The task is to find the biaxial strain in the (111) plane at which the volume per atom of Ga8AsP7 (F-43m) reaches 21.71 Å³, within 0.04 Å³, using PBE calculations in VASP. Only the settings 0, +0.75, +1.5 and +2.25 % were available for the runs.

With the setting at 0 %, the first result is 21.18 Å³. It is known that stretching a crystal usually gives it more volume. With the current value too low, this points to +0.75 %, and the result there is 21.43 Å³. A straight line through the last two runs reaches the target at about +1.59 %. The nearest available setting is +1.5 %, which gives 21.69 Å³. Here the target of 21.71 Å³ is met within the tolerance, after three runs in total.